## Determination of the strain along [010] under uniaxial stress at which TaNb2VO10 (Pm) attains a specified mean nearest-neighbour distance

The question considered is which strain along [010] under uniaxial stress brings the mean nearest-neighbour distance of TaNb2VO10 (Pm) to 1.841 Å, with a tolerance of 0.001 Å. It is answered by PET-OMat-S+D3(BJ) calculations in UPET 0.3.1. The search is restricted to the computed settings, namely -2.4, -1.2, 0, +1.2 and +2.4 %.

The search begins at 0 %, where the result is 1.845 Å. As stretching a crystal usually moves its atoms apart, and the value obtained so far was too high, the search continued with -1.2 %. The result was 1.841 Å. This is within the tolerance, and the search ends here.